### Finding the crystal among point defects in crystals that contain aluminium with the wanted maximum gap near the Fermi level

Among 13 point defects in crystals that contain aluminium, we are looking for a maximum gap near the Fermi level of 0.30 eV, within 0.07 eV, calculating one candidate after another with PBE in VASP. The table below collects the change in volume per atom of each candidate, taken from earlier calculations.

| candidate | crystal structure | defect | change in volume (%) |
|---|---|---|---|
| CdAl2O4 | spinel | In-doped, cell of 28 atoms | 0.9 |
| LuAl2GaO6 | R3 | Cd-doped, cell of 40 atoms | 2.9 |
| Al3Sb2As | P3m1 | Se-doped, cell of 36 atoms | -0.5 |
| AlInCu2O4 | R-3m | Pb-doped, cell of 32 atoms | 2.3 |
| Al2AsP | P3m1 | Sn-doped, cell of 36 atoms | 1.5 |
| AlGaIn2N4 | P3m1 | Zn-doped, cell of 32 atoms | 0.9 |
| ScAlIn2O6 | R3 | Zn-doped, cell of 40 atoms | 1.7 |
| Al4GaSb2As3 | R3m | Mg-doped, cell of 30 atoms | 0.7 |
| AlGaIn4P6 | Pm | As-doped, cell of 24 atoms | 1.0 |
| AlGa3P4 | P-4m2 | Si-doped, cell of 32 atoms | 0.5 |
| Al4GaInN6 | P3m1 | Ge-doped, cell of 36 atoms | 1.2 |
| Li2Al3AgO6 | C2/m | Zn-doped, cell of 36 atoms | 2.9 |
| Ga3AlN4 | P3m1 | S-doped, cell of 32 atoms | 4.8 |

Among point defects in crystals that contain aluminium, a larger change in volume per atom has mostly gone with a larger maximum gap near the Fermi level in earlier results, so that is our guide here.

We began with Mg-doped Al4GaSb2As3, whose maximum gap near the Fermi level comes out at 0.45 eV.

The value is too high, so we went for Si-doped AlGa3P4, which has a smaller change in volume per atom of 0.5 %. It gives 1.28 eV.

Contrary to the rule of thumb, Si-doped AlGa3P4 took us further from the target. Clearly the change in volume per atom doesn't decide everything, and the search goes on. To bring the value down to the target, we chose a crystal with a smaller change in volume per atom, namely Se-doped Al3Sb2As at -0.5 %. The result is 0.30 eV.

This crystal meets the target of 0.30 eV, which completes the search.